## Screening crystals that contain nitrogen for a target effective electron mass

Among 12 crystals that contain nitrogen, one with an effective electron mass of 0.36 mₑ, within 0.01 mₑ, is sought. The effective electron mass is obtained with PBE+D3 in CP2K, one candidate per run. Geometries come from a prior relaxation with PBEsol.

The table lists the minimum direct gap of each candidate, taken from earlier calculations.

```
candidate     structure  minimum direct gap (eV)
AlIn4N5            C2/m                      0.8
Si3Ge3N8             R3                      3.2
Zn4Si2GeSnN8         P1                      2.1
Ge2SiN4              Cc                      2.6
ZnSiN2              R3m                      0.9
SiGe5N8           F-43m                      2.0
AlGaB2N4             Cm                      4.0
Si3Ge3N8            P-6                      3.5
Al3GaIn2N6           Cm                      1.7
Al2GaInN4        P4/mmm                      2.3
Cd4Si2GeSnN8         P1                      1.3
Mg2SiSnN4           I-4                      2.7
```

In earlier results for crystals that contain nitrogen, the minimum direct gap and the effective electron mass mostly rise together: a larger minimum direct gap comes with a larger effective electron mass. This is used to select candidates.

1. Starting with Al2GaInN4, the result is 0.27 mₑ.
2. The value falls short of the target, so the search moves to a larger minimum direct gap. Mg2SiSnN4, at 2.7 eV, gives 0.27 mₑ.
3. To bring the value up, Si3Ge3N8 (R3) is calculated next, with a larger minimum direct gap of 3.2 eV. It yields 0.36 mₑ.

This crystal is the one that was looked for, and the search ends here.